## Finding the strain along [0001] under uniaxial stress that gives TiNbN2 (P-6m2) a chosen Fermi velocity

The question is which strain along [0001] under uniaxial stress gives TiNbN2 (P-6m2) a Fermi velocity of 3.690 ×10⁵ m/s, with a tolerance of 0.004 ×10⁵ m/s. Runs with LDA in VASP settle it. All structures enter these calculations after a prior relaxation with PBEsol. We can run the calculation only at 0, +1, +2 and +3 %.

We begin at +3 % and obtain 3.653 ×10⁵ m/s. With the first run at the outermost setting and its value too low, all remaining settings lie on a single side. The calculation therefore continues with +1 %, which yields 3.718 ×10⁵ m/s.

From a linear estimate through the last two points, the target lies at about +1.9 %. At +2 %, the closest available setting, the calculation gives 3.691 ×10⁵ m/s. This meets the target 3.690 ×10⁵ m/s within the tolerance and ends the search after three runs.